This section identifies which of 13 crystals of four elements has an effective electron mass of 0.19 mₑ, within 0.03 mₑ. We calculated candidates one by one with PBEsol in SIESTA 5.4.2. Before these calculations, the structures were relaxed with r2SCAN.

We list below the band gap of each candidate. The values come from earlier calculations.

```
candidate   structure  band gap (eV)
NbIn2SbO8          Cm            1.7
Sc2AlIn3N6         Pm            1.7
KAlGeO4          P31c            3.8
Ca8Bi3AsO2       Amm2            1.0
MgScGaO4          R3m            3.2
ZrSiGeO6           P2            4.6
La2LuAlO6        C2/m            3.7
Sc2GaIn3N6         Cm            1.3
Mg2GaAgS4      Pmn2_1            2.3
NaP3H2O9          P-1            5.6
CaMg2WO6       P2_1/c            2.9
YAl2Ga3N6       P-4m2            1.6
LaScTa2O8          P2            3.9
```

For crystals of four elements, earlier results show that the effective electron mass is mostly larger where the band gap is larger. The search made use of this.

For KAlGeO4, the first candidate, the effective electron mass is 0.46 mₑ.

To lower the result, we chose MgScGaO4, whose band gap is smaller (3.2 eV). This gives 0.41 mₑ.

The value is too high. The next candidate, CaMg2WO6, has a smaller band gap of 2.9 eV and gives 0.92 mₑ.

For CaMg2WO6, the value went the wrong way. The band gap alone does not decide the result. To lower the result, we chose Ca8Bi3AsO2, whose band gap is smaller (1.0 eV). This gives 0.21 mₑ.

The result is within the tolerance, so the search ends with this crystal after four runs.